The question was at which uniaxial strain along z the volume per atom of HgS (zinc blende) reaches 24.32 Å³, within 0.05 Å³. It was answered by calculations with LDA in the unnamed code. The settings at which runs are possible are limited to -3, -2.5, -2, -1.5, -1, -0.5, 0, +0.5, +1, +1.5, +2 and +3 %.

The first run, at 0 %, gave 24.54 Å³. It is known that stretching a crystal usually gives it more volume. With the current value too high, the search was therefore moved to −0.5 %, where 24.42 Å³ was found. A straight line through the last two results gives about −0.92 % for the target. The nearest available setting is −1 %, which gave 24.29 Å³. The target of 24.32 Å³ is met within the tolerance, so no further runs were needed.